# Search among crystals of three elements for a given mean nearest-neighbour distance

Which of 13 crystals of three elements has a mean nearest-neighbour distance of 2.28 Å, within 0.03 Å? We calculate the mean nearest-neighbour distance for one candidate at a time with PBEsol in Quantum ESPRESSO.

The mean atomic mass is already known for each candidate:

```
candidate          mean atomic mass (u)
ZrTi2C3 (Immm)                    37.17
MoSiGe (P4mm)                     65.55
Cr2MoO9 (Cmmm)                    28.66
MgCdSe2 (P-4m2)                   73.66
AlBSb2 (P-4m2)                    70.33
Be4TeSe3 (P-43m)                  50.07
BaSiB12 (P4/mmm)                  21.08
YIr3B2 (P6/mmm)                  114.53
Fe2NiPt (Pmm2)                    91.37
Al2InF9 (P4/mmm)                  28.31
Cu2BrCl (P-4m2)                   60.61
Zr2NO (R-3m)                      53.11
MnRh2Ge (Heusler)                 83.35
```

The search relies on a rule for crystals of three elements. From earlier results, those with a higher mean atomic mass mostly show a larger mean nearest-neighbour distance. We start with MoSiGe. It gives 2.61 Å. Above the target, so we move to a lower mean atomic mass. ZrTi2C3 has 37.17 u and gives 2.18 Å. Linear estimate: a mean atomic mass of about 43.77 u. Nearest remaining candidate: Be4TeSe3 (50.07 u). Result: 2.26 Å. This is the crystal the search looked for.